Sought among 11 crystals that contain tellurium: a band gap of 0.886 eV, within 0.070 eV. Candidates are calculated one at a time with TASK in GPAW 26.7.0. Prior structure relaxation: r2SCAN. Already known mean atomic mass per candidate:

```
candidate,structure,mean atomic mass (u)
GaAgTe2,I-42d,108
Li2Te,antifluorite,47
Zn4Te3Se,P-4m2,90
HgCdTe2,Pmc2_1,142
Cd4Te3Se,P-43m,114
MgTe,NiAs type,76
Cd4TeSe2S,Cm,96
AlAgSiTe2Se2,C2,82
MgTe,rock salt,76
AlAgSiTeSe3,P1,75
ZrTeO,P4/nmm,78
```

For crystals that contain tellurium, earlier results link a higher mean atomic mass mostly to a smaller band gap. The choice of candidates follows this.

Starting with GaAgTe2: band gap 1.189 eV. The value is above the target, so the next candidate has a higher mean atomic mass. This is Cd4Te3Se (114 u), which gives 1.805 eV. Against the rule of thumb, the result for Cd4Te3Se moved away from the target. Mean atomic mass alone does not decide it. Search continues. Being too high, this led us to a candidate with a higher mean atomic mass, namely HgCdTe2 (142 u), for which the calculation gives 0.841 eV. Match found after three runs: this crystal meets 0.886 eV within tolerance.